We ask at which thickness of a film with (001) faces the surface energy of NiSi (P2_13) reaches 1.08 J/m², within 0.01 J/m², and answer this with PBEsol calculations in the unnamed code. Calculations are available only at the following settings: 4.5, 6.7, 8.9 and 11.2 Å.

The search opens with a run at 11.2 Å, which gives 1.06 J/m². Starting from an end setting, the search obtained a value below the target, so only settings on the opposite side remain under consideration. Of these, 8.9 Å is taken next and gives 1.08 J/m². With the result now inside the tolerance, the search ends. It required two runs in all.